The task: find the biaxial strain in the (001) plane that gives CsPH2O4 (P2_1/m) a volume per atom of 14.389 Å³, within 0.020 Å³. We use PET-MAD-S 1.6 in UPET 0.3.1. Only the settings -0.75, 0, +0.75 and +1.5 % are available for a run, and the search stays within them.

We start at +0.75 % and obtain 14.679 Å³. The current result is too high. Since stretching a crystal usually gives it more volume, the next run moves to 0 %, which gives 14.525 Å³. The last two runs, joined by a straight line, point to about −0.66 %. At −0.75 %, the nearest available setting, we find 14.378 Å³. The result falls within the tolerance, which completes the search.